Goal: find the biaxial strain in the (001) plane that brings the density of W4Se7S (Pm) to 9.86 g/cm³ within 0.02 g/cm³, using GFN1-xTB calculations in tblite. The settings open to me are -1, -0.5, 0, +0.5 and +1 %. Nothing in between can be run.

At +1 % the result is 9.66 g/cm³. It is known that stretching a crystal usually lowers its density. The value I have is too low, so I stepped to 0 % on the appropriate side and obtained 9.82 g/cm³. That step went the right way but not far enough, so I moved on to -0.5 %. It gives 9.91 g/cm³. I have to report that none of the settings fits. -0.5 % and 0 % are neighbours and bracket 9.86 g/cm³, but both are outside tolerance. Of the two, 0 % is closer at 9.82 g/cm³. A linear estimate between them gives about -0.22 %.